Candidate selection for a required formation energy among crystals of three elements

We require a crystal, from 12 crystals of three elements, whose formation energy is −0.758 eV/atom (tolerance 0.060 eV/atom). Each candidate is calculated in turn with VASP at the PBEsol level.

The following table gives the known mean atomic mass for every candidate.

```
candidate  structure  mean atomic mass (u)
KNbSe3           R3m                  73.8
NbPdSi2         Pmma                  63.9
Hf2CN4         P-3m1                  60.7
CrWO6         P4/mbm                  41.5
Ge3PbO8         Cmmm                  46.1
CsAgF2        P4/mmm                  69.7
TaW2Mo3         Cmm2                 139.4
CsZnBr3     P6_3/mmc                  87.6
TaVSe5        Pmc2_1                  89.5
CsGeF3           R3c                  52.5
Zr2W3N5       I4/mmm                  80.4
OsSbS         P2_1/c                 114.7
```

Among crystals of three elements, a higher mean atomic mass has generally gone with a higher formation energy in earlier results, and the search is steered accordingly. First candidate: CrWO6, giving a formation energy of −1.736 eV/atom. The value falls short of the target. We therefore moved to Zr2W3N5, whose mean atomic mass is higher at 80.4 u, and obtained −0.730 eV/atom. This is the crystal sought, and the search ends after two runs.